Using PET-OMAD-S in UPET, we searched among 10 crystals that contain zinc for one whose maximum zone-centre phonon frequency without LO shift is 197.6 cm⁻¹, allowing a deviation of 20.0 cm⁻¹, and calculated the candidates one by one. The mean atomic mass of every candidate is already known and is listed in the table below.

| candidate | mean atomic mass (u) |
|---|---|
| ZnCdTe2 (R3m) | 108.25 |
| ZnCd3Se4 (Pm) | 89.81 |
| Zn2PbN2 (P-3m1) | 73.19 |
| ZnO (wurtzite) | 40.69 |
| Zn2BeS3 (P3m1) | 39.33 |
| Zn2Si (antifluorite) | 52.95 |
| Zn2SbI (P-6m2) | 94.86 |
| ZnGa2S4 (I-4) | 47.58 |
| ZnAl2SnN4 (Pm) | 36.76 |
| MgZn2Se3 (P3m1) | 65.33 |

The selection was guided by the trend seen earlier for crystals that contain zinc, in which a higher mean atomic mass mostly comes with a lower maximum zone-centre phonon frequency without LO shift.

1. The first candidate was ZnAl2SnN4, whose maximum zone-centre phonon frequency without LO shift came out as 721.3 cm⁻¹.
2. That was higher than wanted, so the search continued with Zn2SbI, which has a higher mean atomic mass at 94.86 u. Its result was 152.9 cm⁻¹.
3. A straight line through the last two results puts the target at a mean atomic mass of about 90.29 u. Of the remaining candidates, ZnCd3Se4 comes nearest with 89.81 u, and it gave 205.3 cm⁻¹.

The search therefore stopped with this crystal as the one being looked for.